### Locating a crystal of a given Debye temperature among crystals that contain gallium

Which of 13 crystals that contain gallium reaches a Debye temperature of 448 K within 10 K? We answer this by calculating each candidate in turn with PET-OMAD-S in UPET.

The table lists the mean atomic mass of each candidate, which is already known.

```
candidate    structure  mean atomic mass (u)
Ga7BP8              Pm                  46.7
Al2Ga2Sb3P        Amm2                  73.7
Al2Ga2SbN3          Cm                  44.6
Ga3AsP2           Imm2                  57.7
Al2Ga2InAs5        R3m                  68.3
Ga3InBiSb2P         Cm                 100.9
SrGa2H2          P-3m1                  45.8
GaF3              R-3c                  31.7
AlGa5Bi6          P3m1                 135.8
ScGaInN3        P2_1/m                  45.3
GaAlN2           P-4m2                  31.2
LiGaSe2            R3m                  58.7
GaIn4BSb6           Cm                 105.9
```

Earlier work on crystals that contain gallium shows the Debye temperature mostly falling as the mean atomic mass rises, so candidates with a higher mean atomic mass are expected to have a lower Debye temperature. For Al2Ga2Sb3P, the first candidate, we obtain a Debye temperature of 277 K. The value falls short, so we move to Al2Ga2SbN3, with a lower mean atomic mass of 44.6 u. It returns 393 K. Too low. The next candidate, GaF3, has a lower mean atomic mass (31.7 u) and yields 449 K. This crystal is the one the search looks for, so it ends here.